## Matching a target elastic constant C33 within a set of crystals that contain tin

Objective: one of 9 crystals that contain tin with an elastic constant C33 of 94.9 GPa, to within 7.0 GPa. Method: PET-OMAD-S in UPET 0.3.1, one candidate per run.

The mean nearest-neighbour distance of the candidates, known from previous calculations, is listed below.

| candidate | mean nearest-neighbour distance (Å) |
|---|---|
| Sn6SeS5 (P-3m1) | 2.880 |
| Ge2SnN4 (R3m) | 1.982 |
| Nb5Sn3 (I4/mcm) | 2.786 |
| Zn3Pt3Sn2 (R3m) | 2.587 |
| Si7Sn5 (P3m1) | 2.482 |
| Ag2SnPbTe4 (I-4) | 2.809 |
| CuSn4As3 (P-6m2) | 2.701 |
| Si4Ge4SnC (R3m) | 2.274 |
| ZnSnAsN (R3m) | 2.160 |

Candidates are ordered using a trend found earlier for crystals that contain tin, in which a larger mean nearest-neighbour distance mostly goes with a lower elastic constant C33.

Starting with Ag2SnPbTe4, the elastic constant C33 is 47.6 GPa. The value falls short of the target. CuSn4As3, whose mean nearest-neighbour distance is smaller at 2.701 Å, is calculated next. It gives 93.0 GPa. This crystal is therefore identified as the one sought, and no further candidates are examined.